**A screen of crystals of space group P2_1/c by band gap**

This part of the data set asks which of 11 crystals of space group P2_1/c has a band gap of 2.09 eV, within 0.10 eV. The band gap is calculated for one candidate at a time with PBEsol in GPAW. The following table collects the formation energy of the candidates, as found in earlier calculations.

| candidate | formation energy (eV/atom) |
|---|---|
| Al9Rh2 | -0.49 |
| La2MgTiO6 | -3.34 |
| La2Se2O | -2.58 |
| ZrHfS4 | -1.50 |
| PbSe2O5 | -0.95 |
| La2S2O | -2.73 |
| CoCuTe4 | -0.17 |
| AgIrTe4 | -0.18 |
| Au2BiS3 | -0.15 |
| CuTe2I | -0.18 |
| IrRuSe4 | -0.39 |

Within crystals of space group P2_1/c, previous results show an opposite trend between the two properties: as the formation energy increases, the band gap mostly decreases. The next candidate is chosen with this in mind.

1. First, Al9Rh2 is calculated. Its band gap is 0.00 eV.
2. To bring the result up, the search picks a crystal with a lower formation energy: La2Se2O (-2.58 eV/atom). It gives 2.02 eV.

This crystal meets the target of 2.09 eV, which ends the search.